**Strain normal to the plane of CaMgHN (I4_1md) as a function of biaxial strain in the (100) plane: locating a target value**

The question addressed here is which biaxial strain in the (100) plane gives CaMgHN (I4_1md) a strain normal to the plane of −0.47 %, to within 0.07 %. Runs are carried out with PBE in VASP. It should be borne in mind that the workflow permits runs at -1.5, -0.75, +0.75 and +1.5 % alone.

Run one is made at +1.5 % and gives −0.67 %.

The value so far is too low. Since a crystal that is stretched in a plane usually gets thinner across it, the next setting lies on the side this indicates, and −0.75 % gives 0.34 %.

A straight line through the last two runs reaches the target at about +1.05 %. The nearest available setting is +0.75 %, which gives −0.33 %.

No setting meets the tolerance. The target of −0.47 % lies between the results for the neighbouring settings +0.75 % and +1.5 %, but neither is close enough. The nearer is +0.75 %, at −0.33 %. A straight line between the two results reaches the target at about +1.06 %.